Runs at different values of the biaxial strain in the (100) plane were performed with PET-MAD-S 1.6+D3(BJ) in UPET 0.3.1 in order to bring the volume per atom of AgGaS2 (I-42d) to 21.539 Å³, within 0.020 Å³. Runs can be carried out at 0, +1.2, +2.4 and +3.6 % and at no other settings.

At +2.4 %, a value of 21.430 Å³ is obtained. The last value was found to be too low. This points to the side of +3.6 %, because stretching a crystal usually gives it more volume, and a value of 21.543 Å³ was obtained with that setting. This is within the tolerance of the target, 21.539 Å³, and the search was ended after two runs. Interpolating between the results, a value of exactly 21.539 Å³ corresponds to a setting of approximately +3.56 %.